The aim is to find, among 12 crystals that contain magnesium, one whose band gap is 6.2 eV within 0.1 eV. Candidates are done one at a time, with PBEsol+SOC in GPAW 26.7.0. The crystal structures used here were relaxed beforehand with PBEsol.

The mean atomic mass of each candidate is already known:

```
candidate             mean atomic mass (u)
CsKMgTe2 (P-4m2)                      90.3
MgF2 (fluorite)                       20.8
Mg2SeS (P3m1)                         39.9
MgScSe2I (I-4m2)                      70.8
CsKMgSe2 (P-4m2)                      70.9
Mg2ZnCdTe4 (P-4m2)                    92.1
Ca2Mg2ScHfGe4 (Amm2)                  64.3
CsKMgS2 (P-4m2)                       52.1
MgZnTe2 (P-4m2)                       86.2
MgZnSi2As4 (I-4)                      55.7
MgTe (P6_422)                         76.0
CaMg2CdS4 (Cm)                        41.2
```

For crystals that contain magnesium, earlier results link mean atomic mass and band gap. A higher mean atomic mass usually comes with a smaller band gap. The next candidate is chosen on this basis.

1. The search starts with CaMg2CdS4. The result is 2.4 eV.
2. That is too low. The next candidate has a lower mean atomic mass. It is MgF2, at 20.8 u, and it gives 6.2 eV.

Its value meets the target of 6.2 eV. This is the crystal that was looked for.